Lattice parameter a of SiGe (zinc blende) tuned by share of Si replaced by Sn

Task: find the share of Si replaced by Sn at which the lattice parameter a of SiGe (zinc blende) reached 6.120 Å, within 0.030 Å. Calculations were run with r2SCAN in VASP. Settings available for the runs: 0, 25, 50, 75 and 100 %. Nothing in between could be run.

Started at 50 %. Result: 5.829 Å. Since the value was too low and one run gave no direction, the next run was placed at 75 %. Result: 5.976 Å. From a straight line through the last two points, the target lay at about 99 %. At 100 %, the nearest available setting, the result was 6.127 Å. That met the target within the tolerance. The search was closed after three runs.

Runs, in the order made:

| share replaced (%) | a (Å) |
|---|---|
| 50 | 5.829 |
| 75 | 5.976 |
| 100 | 6.127 |